The biaxial strain in its plane at which the minimum direct gap of In4TeS3 (single layer) reaches 1.84 eV, within 0.01 eV, is sought by calculations with PW91 in GPAW. Relaxation of the structures had been carried out beforehand with PBE. No settings other than 0, +1, +2 and +3 % were considered in the runs.

The first calculation, at 0 %, results in 1.92 eV.

Since the value at the extreme setting was already too high, the search is limited to the settings on one side. +1 % is tried next and gives 1.84 eV. This result lies within the tolerance, so no further runs are made.